Which of 11 crystals of space group Cm that contain carbon has a density of states near the Fermi level of 0.18 states/eV per atom, within 0.02 states/eV per atom? We calculate the density of states near the Fermi level for one candidate at a time with r2SCAN in VASP 6.6.1.

Each candidate's mean atomic mass is already available. The table lists it.

| candidate | mean atomic mass (u) |
|---|---|
| Ta2Nb4C3 | 85.5 |
| TaMo3CN | 82.5 |
| Ta3Ge3SnC | 111.4 |
| Si7C | 26.1 |
| ZrHfCN | 73.9 |
| SiGe4C5 | 37.9 |
| TaNb2C3 | 67.1 |
| Ta4VCN4 | 84.3 |
| WMo2C3 | 68.6 |
| Si6SnC3 | 32.3 |
| Si3Sn5C2 | 70.2 |

The search is guided by earlier results for crystals of space group Cm that contain carbon: where the mean atomic mass is higher, the density of states near the Fermi level is mostly higher too.

For Ta4VCN4, the first candidate, the calculation gives 0.39 states/eV per atom. The result exceeds the target. We pick a crystal with a lower mean atomic mass, TaNb2C3 at 67.1 u, and obtain 0.78 states/eV per atom. TaNb2C3 went the wrong way relative to the target. The mean atomic mass does not tell the whole story, so the search continues. We need a lower value and therefore a lower mean atomic mass. The next candidate, Si7C (26.1 u), yields 0.07 states/eV per atom. A straight line through the last two results puts the target at a mean atomic mass of about 32.5 u. Of those left, Si6SnC3 comes nearest (32.3 u), and it gives 0.19 states/eV per atom. This is the crystal the search was looking for.